This search seeks the biaxial strain in the (001) plane for which the volume per atom of Cs2PdI6 (I4/mmm) equals 38.58 Å³ within 0.07 Å³. All runs are WC calculations in GPAW 26.7.0. Only the settings -1, -0.5, 0, +0.5 and +1 % are available for calculation.

At 0 %, the first run yields 39.14 Å³. The last result was too high. The relevant physical fact is that stretching a crystal usually gives it more volume. Accordingly, −0.5 % was chosen next. This run gave 38.78 Å³. The last two runs, joined by a straight line, point to about −0.78 %. The closest available setting, −1 %, gives 38.43 Å³. Between −1 % and −0.5 % there is no further setting to try. The results for these two settings enclose the target of 38.58 Å³. Neither is close enough to it. The best available choice is −1 %, which gives 38.43 Å³. A linear estimate puts the target at about −0.79 %.